Search over share of Na replaced by Li for a specified band gap of NaRhO2 (R-3m)

We require the share of Na replaced by Li that brings the band gap of NaRhO2 (R-3m) to 1.657 eV (tolerance 0.006 eV). Runs were made with VASP at the rSCAN level. Before these calculations, all structures had been relaxed using PBEsol. Only the settings 0, 33.3, 66.7 and 100 % are available for calculation.

The initial run was made at 66.7 % and gave 1.721 eV. That is too high. To establish the direction, a second run at 0 % was made, giving 1.658 eV. The value falls within tolerance, which concludes the search after two runs.